The question was at which share of C replaced by P the lattice parameter c of Hf2CN (R-3m) would be 15.908 Å, with a tolerance of 0.010 Å. It was answered by runs with PBEsol in the unnamed plane-wave code. The runs were restricted to the following settings: 0, 6.25, 12.5 and 25 %.

The first run, at 6.25 %, gave 15.857 Å.
The result fell short of the target, but one run alone did not indicate the direction. A second run at 0 % gave 15.791 Å.
A linear estimate from the last two runs gave about 11.1 %, and the calculation was therefore made at 12.5 %, the nearest setting, yielding 15.911 Å.
This lay within the tolerance, and no further settings were tried.